At which share of Cl replaced by F does SbI3Cl8 (P-1) reach a mean nearest-neighbour distance of 2.44 Å, within 0.02 Å? We answer that by running r2SCAN+D3(BJ)-ATM calculations in the unnamed plane-wave code. The runs are limited to 0, 37.5, 87.5 and 100 %, with nothing in between.

We start at 100 % and get 1.99 Å.

Here the first run already used the outermost setting and landed too low. With only one side left to try, we take 37.5 %, and the result is 2.22 Å.

The last step helped but fell short. Going on to 0 %, we get 2.43 Å.

That's within the tolerance of the target, so we can stop here.